The search covers 11 point defects in crystals that contain tellurium and seeks a defect formation energy of 0.8 eV, within 0.1 eV. Each step is one PBEsol calculation in GPAW 26.7.0.

The outward shift of the neighbours of each candidate is known from earlier calculations and listed below.

```
candidate,crystal structure,defect,mean outward shift of neighbours (Å)
SnSb2Te2S2,–,"Sb vacancy (next to 3 S and 3 Te), sheet, cell of 27 atoms",0.00
Zn4TeSe2S,Pm,"Te-on-Se antisite (site 1 of 2), cell of 32 atoms",0.12
ZrSiTe,P4/nmm,"Si vacancy, cell of 23 atoms",0.01
Ge2Sb4Te5Se3,–,"Te vacancy (site 1 of 5), sheet, cell of 27 atoms",-0.06
GeTe,R3m,"Te-on-Ge antisite, +1.6% biaxial strain in the (0001) plane, cell of 32 atoms",0.11
Ge3SnTe4,Cm,"Te vacancy (site 3 of 4), cell of 31 atoms",-0.73
Ge4TeSeS2,–,"Ge-on-Te antisite, sheet, cell of 32 atoms",-0.18
CdHg3Te3Se,Pmm2,"Hg-on-Cd antisite, cell of 32 atoms",0.01
Hf3Te2Se2S2,–,"Hf vacancy (next to 1 S, 3 Se and 2 Te), sheet, cell of 26 atoms",-0.06
Zn2TeSe,Pm,"Zn vacancy (site 1 of 6), cell of 23 atoms",-0.15
InSbTe2Se,–,"Te vacancy (next to 3 Sb), sheet, cell of 34 atoms",-0.09
```

Since earlier results for point defects in crystals that contain tellurium mostly pair a larger outward shift of the neighbours with a lower defect formation energy, the search is guided by the outward shift of the neighbours.

For the Sb vacancy in SnSb2Te2S2, the first candidate, the defect formation energy is 1.0 eV. The result is above the target. A larger outward shift of the neighbours is needed, so the Si vacancy in ZrSiTe (0.01 Å) comes next and gives 2.6 eV. The Si vacancy in ZrSiTe moved the result away from the target, against the rule of thumb. So outward shift of the neighbours is not all that counts. The search continues. Since the value is too high, the next candidate has a larger outward shift of the neighbours: the Te-on-Se antisite in Zn4TeSe2S, with 0.12 Å. Result: 0.6 eV. Drawing a straight line through the last two results gives an outward shift of the neighbours of about 0.11 Å. The closest remaining crystal is the Te-on-Ge antisite in GeTe, at 0.11 Å, with 0.8 eV. This crystal meets the target 0.8 eV, and the search ends.